Search among elemental crystals for a wanted Young's modulus

Target Young's modulus 1102.50 GPa, tolerance 40.00 GPa, among 9 elemental crystals. Calculations one candidate at a time, SCC-DFTB in DFTB+ 25.1. Known mean nearest-neighbour distance per candidate, taken from previous calculations:

| candidate | mean nearest-neighbour distance (Å) |
|---|---|
| Si (C2/m) | 2.353 |
| C (P6_3/mmc) | 1.539 |
| C (Ia-3) | 1.471 |
| Si (P6_3/mmc) | 2.364 |
| Si (Cmcm) | 2.351 |
| C (P4_32_12) | 1.570 |
| C (R-3) | 1.501 |
| Si (R-3) | 2.373 |
| Si (diamond) | 2.364 |

Guide for the search: in elemental crystals, earlier results pair a larger mean nearest-neighbour distance mostly with a lower Young's modulus.

Run 1: Si (Cmcm). Result 124.53 GPa. Being below the target, this result points to a crystal with a smaller mean nearest-neighbour distance. C (P4_32_12), whose mean nearest-neighbour distance is 1.570 Å, gives 1129.56 GPa. That matches the target within tolerance. The search ends with this crystal.